Calculations with PET-OMAD-S in UPET are used to find, among 11 crystals that contain scandium, one whose bulk modulus is 144 GPa within 4 GPa. Candidates are taken one at a time.

For each candidate, the volume per atom is already known from previous calculations and is tabulated below.

| candidate | structure | volume per atom (Å³) |
|---|---|---|
| Sc5GaAs6 | P4/mmm | 19.86 |
| Sc2Ta2GaAs | F222 | 17.62 |
| Sc2ZrB6 | R-3m | 9.90 |
| Sc3AlN4 | Imm2 | 12.35 |
| ScGa2In3N6 | Cm | 13.87 |
| ScZrN2 | P4/mmm | 11.42 |
| Sc2GaBiN4 | C2/m | 12.16 |
| Sc2AlNi3 | P-3m1 | 14.03 |
| ScSi | Cmcm | 17.62 |
| Y3Sc4N7 | Cm | 12.52 |
| Sc2GaAg | P4/mmm | 18.84 |

Earlier results for crystals that contain scandium show that those with a larger volume per atom mostly have a lower bulk modulus. This trend, which holds for crystals that contain scandium, guides the choice of candidates.

Beginning with ScZrN2, the result is 227 GPa. The value is too high. A crystal with a larger volume per atom is taken next, Sc2Ta2GaAs (17.62 Å³), and gives 128 GPa. Since the result falls short of the target, Sc2AlNi3 is chosen next for its smaller volume per atom of 14.03 Å³. Its value is 124 GPa. The value for Sc2AlNi3 departs from the target, contrary to expectation from its volume per atom. Other factors play a part, and the search proceeds. Since the result falls short of the target, Y3Sc4N7 is chosen next for its smaller volume per atom of 12.52 Å³. Its value is 177 GPa. A straight line through the last two results puts the target at a volume per atom of about 13.46 Å³. Of the candidates left, ScGa2In3N6 comes closest (13.87 Å³), and it gives 145 GPa. Being within the tolerance, this crystal satisfies the search, and no further candidates are examined.